r2SCAN calculations in the unnamed plane-wave code are used to identify, among 13 crystals that contain aluminium, a crystal whose effective electron mass equals 0.111 mₑ within 0.020 mₑ. One candidate is calculated at a time. Below, the candidates are given with the minimum direct gap known from earlier calculations.

| candidate | structure | minimum direct gap (eV) |
|---|---|---|
| GaAlSb2 | Pmn2_1 | 0.78 |
| ZnAlTlO4 | R3m | 1.38 |
| Al2B3P2N3 | Cm | 1.86 |
| AlGa5N6 | R3 | 2.75 |
| Al4P3N | R3m | 0.87 |
| Al3BiO6 | R3 | 3.29 |
| Al3BN4 | Cmc2_1 | 4.57 |
| AlGa3P4 | P-43m | 1.94 |
| AlGaIn4N6 | Cm | 0.80 |
| AlGa2In3Sb6 | Cm | 0.31 |
| La2LuAl3O9 | P-3m1 | 4.15 |
| AlCd2AuSe4 | I-42m | 0.68 |
| Al3Si5N9O | Pbcm | 2.25 |

In previous results for crystals that contain aluminium, the minimum direct gap and the effective electron mass tend to rise together, so a larger minimum direct gap is taken to indicate a larger effective electron mass when candidates are selected.

1. A value of 0.528 mₑ is obtained for La2LuAl3O9, the first candidate.
2. As the result is too high, ZnAlTlO4 is calculated next, its minimum direct gap of 1.38 eV being smaller. It yields 0.255 mₑ.
3. The result lies above the target, and the next candidate is therefore AlCd2AuSe4, whose minimum direct gap is smaller at 0.68 eV. A value of 0.092 mₑ is obtained.

With this value, the target of 0.111 mₑ is reached, and this crystal was taken as the answer after three runs.